## Tuning the mean nearest-neighbour distance of Y2Sc2GaN5 (R3m) by biaxial strain in the (0001) plane

This search looks for the biaxial strain in the (0001) plane that gives Y2Sc2GaN5 (R3m) a mean nearest-neighbour distance of 2.243 Å, within 0.002 Å. All runs use PBEsol in VASP 6.6.1. The available settings are -3, -2, -1 and 0 %. No others can be run.

At −1 %, the first calculation gives 2.255 Å. The value so far is too high. It is known that stretching a crystal usually moves its atoms apart. So the next setting is −3 %. It gives 2.231 Å. By a straight line through the last two results, the target lies near −2.0 %. −2 % is the closest setting available. It yields 2.243 Å. This lies within the tolerance. The search ends.